Task: find the pressure that gave NiCuRu (Imm2) a volume per atom of 11.673 Å³, to within 0.020 Å³. The calculations were done with SCAN in VASP 6.6.1. Calculations were limited to the settings 0, 2.5, 5, 7.5 and 10 GPa.

The search started with a run at 5 GPa, which gave 11.457 Å³.

Given a value that was too low, and given that pressure lowers the volume per atom, the search moved to 0 GPa. The calculation returned 11.684 Å³.

With the result inside the tolerance around the target of 11.673 Å³, the search finished after two runs.